### Adjusting strain along [111] under uniaxial stress to reach a chosen minimum direct gap in BP (zinc blende)

Aim: find the strain along [111] under uniaxial stress at which the minimum direct gap of BP (zinc blende) reaches 3.319 eV, within 0.009 eV. Calculations with PBEsol in Quantum ESPRESSO 7.5 answer this. The available settings are -1.5, -1, -0.5 and 0 %. No other setting can be run.

Run 1 is at 0 %. It gives 3.379 eV. The first run used a setting at one end of the range. Its value was too high. Only settings on one side remain. The next run uses -1 %. It gives 3.263 eV.

Drawing a straight line through the last two results points to about -0.52 %. The next run is at -0.5 %, the nearest possible. It gives 3.321 eV. This is close enough. The search stops.